The aim is to find, among 13 films that contain sulfur, one with an ionisation energy of 6.209 eV, to within 0.070 eV. The ionisation energy is calculated with r2SCAN in the unnamed code, one candidate at a time. The crystal structures had been relaxed beforehand with PBE. For each candidate, the band gap from earlier calculations is as follows.

\begin{tabular}{lrrr}
\hline
candidate & crystal structure & film & band gap (eV) \\
\hline
Cd4SeS3(11-20) & P3m1 & 10.6 Å & 1.96 \\
Sn4PbTe2S3(11-20) & R3m & 6.5 Å & 0.59 \\
Pb4TeSeS2(11-20) & R3m & 4.4 Å & 1.87 \\
RbLuSO(11-20) & R3m & 5.5 Å & 2.43 \\
PdSeS(100) & Pca2\_1 & 5.8 Å & 0.87 \\
Pb4SeS3(11-20) & R-3m & 10.7 Å & 0.43 \\
MgZn3Se2S2(11-20) & P3m1 & 6.0 Å & 2.90 \\
Pb6Te2SeS3(100) & C2/m & 13.2 Å & 1.21 \\
Zn3CdS4(11-20) & P3m1 & 9.8 Å & 2.62 \\
Cd6TeSe2S3(10-10) & P31m & 19.5 Å & 1.41 \\
ZnS(10-10) & P6\_3mc & 16.7 Å & 2.28 \\
TaAgS3(110) & Cmcm & 13.2 Å & 0.22 \\
CuAsS(100) & Pnma & 17.1 Å & 0.20 \\
\hline
\end{tabular}

The choice is guided by earlier results for films that contain sulfur: where the band gap is larger, the ionisation energy is mostly higher too.

1. A first calculation, for PdSeS(100), gives 5.608 eV.
2. The result falls short, so a larger band gap is tried: Cd6TeSe2S3(10-10), at 1.41 eV, gives 5.869 eV.
3. A linear estimate from the last two results places the target near a band gap of 2.11 eV. The closest remaining candidate is Cd4SeS3(11-20), at 1.96 eV, which gives 6.200 eV.

This crystal is the one sought, and the search ends.